Screening crystals of space group R-3m that contain magnesium by density

I looked for one of 11 crystals of space group R-3m that contain magnesium with a density of 1.791 g/cm³ within 0.200 g/cm³, calculating the candidates one by one with PBEsol in VASP. The mean atomic mass of every candidate is already known and is listed below.

| candidate | mean atomic mass (u) |
|---|---|
| MgIn2N2 | 56.39 |
| MgS | 28.18 |
| La2MgAl3 | 63.85 |
| Mg2PCl | 28.76 |
| Mg2SbCl | 51.45 |
| Mg3Cd5O8 | 47.68 |
| MgO2 | 18.77 |
| Mg2BeS3 | 25.63 |
| CaMg | 32.19 |
| KMgF3 | 24.08 |
| MgMo | 60.13 |

Within crystals of space group R-3m that contain magnesium, earlier results point to a higher density for those with a higher mean atomic mass in most cases, so I used that as a guide.

1. I started with Mg2SbCl, which came out at 3.466 g/cm³.
2. That is too high, so the next candidate had a lower mean atomic mass: CaMg, at 32.19 u. It gave 1.684 g/cm³.

This crystal fits the target, so no further candidates needed checking.